## Finding the right biaxial strain in the (001) plane for a chosen mean nearest-neighbour distance in TiTa2VC4 (P2/m)

At which biaxial strain in the (001) plane does the mean nearest-neighbour distance of TiTa2VC4 (P2/m) reach 2.170 Å, within 0.002 Å? Calculations with PBE in CP2K 2026.2 can answer this. Runs were possible at a fixed set of settings only. These were 0, +1, +2 and +3 %.

The search begins at +3 %, with a result of 2.203 Å. The search tries +2 % next and gets 2.191 Å. The reason for this choice is simple. The value was too high, and stretching a crystal usually moves its atoms apart.

Fitting a straight line to the last two runs gives about +0.3 %. So the next run is at 0 %. It gives 2.169 Å. That is within the tolerance, and the search ends.